### The strain along [010] under uniaxial stress that gives AlGa3O6 (Cm) a chosen density

We seek the strain along [010] under uniaxial stress for which the density of AlGa3O6 (Cm) equals 5.40 g/cm³ within 0.01 g/cm³. The calculations are done with PET-OMAD-S using UPET. Calculations could be carried out at -3.6, -2.4, -1.2 and 0 % and at no other settings.

Run one is at 0 %, with a result of 5.34 g/cm³.
The result so far is too low. It is known that stretching a crystal usually lowers its density. The next run therefore uses −2.4 %. It gives 5.40 g/cm³.
This value meets the target of 5.40 g/cm³ within the tolerance. The search is complete.